Among 10 crystals with the rock-salt structure, one with a lattice parameter a of 6.038 Å, within 0.020 Å, was sought. Each candidate was calculated in turn with r2SCAN+rVV10 in VASP 6.6.1. Known values of the mean atomic mass for the candidates were as follows:

<table>
<tr><th>candidate</th><th>mean atomic mass (u)</th></tr>
<tr><td>SnP</td><td>74.8</td></tr>
<tr><td>InTe</td><td>121.2</td></tr>
<tr><td>CdSe</td><td>95.7</td></tr>
<tr><td>LiI</td><td>66.9</td></tr>
<tr><td>SnAs</td><td>96.8</td></tr>
<tr><td>MgTe</td><td>76.0</td></tr>
<tr><td>SnSb</td><td>120.2</td></tr>
<tr><td>LaP</td><td>84.9</td></tr>
<tr><td>ZnS</td><td>48.7</td></tr>
<tr><td>AgBr</td><td>93.9</td></tr>
</table>

Among crystals with the rock-salt structure, earlier results had shown that the lattice parameter a was mostly larger where the mean atomic mass was higher. The candidates were picked with this in mind.

MgTe came first and gave a lattice parameter a of 5.925 Å.

The result was too low. Next came LaP, with a higher mean atomic mass of 84.9 u, which gave 6.049 Å.

This crystal met the target within the tolerance, so the search ended here.